This part of the data set asks which of 10 crystals of three elements has a minimum direct gap of 1.7 eV, within 0.1 eV. The minimum direct gap is calculated for one candidate at a time with vdW-DF3-opt1 in Quantum ESPRESSO 7.5.

Listed below is the volume per atom for each candidate, known from calculations carried out earlier.

| candidate | structure | volume per atom (Å³) |
|---|---|---|
| Pb2TeSe | Pmn2_1 | 31.5 |
| BiTeI | P3m1 | 37.3 |
| H9C14I | Pnma | 10.7 |
| Mg3ZnS4 | P-43m | 21.7 |
| PTeI | P3m1 | 29.1 |
| SrHfO3 | R-3c | 13.6 |
| ZnCd3S4 | P-43m | 23.5 |
| ZrZnN2 | P3m1 | 12.2 |
| Cs2PtCl6 | Fm-3m | 28.1 |
| AlBN2 | Pmc2_1 | 8.1 |

Among crystals of three elements, earlier results suggest that the minimum direct gap mostly falls as the volume per atom rises. The search uses this to choose the next candidate.

Mg3ZnS4 is calculated first, with a result of 2.9 eV.

Too high, so the next choice is Pb2TeSe, whose volume per atom is larger (31.5 Å³). The result is 0.4 eV.

Drawing a straight line through the last two points gives a volume per atom of roughly 26.4 Å³ for the target, and the nearest remaining candidate, Cs2PtCl6 (28.1 Å³), yields 1.7 eV.

This crystal meets the target of 1.7 eV, which ends the search.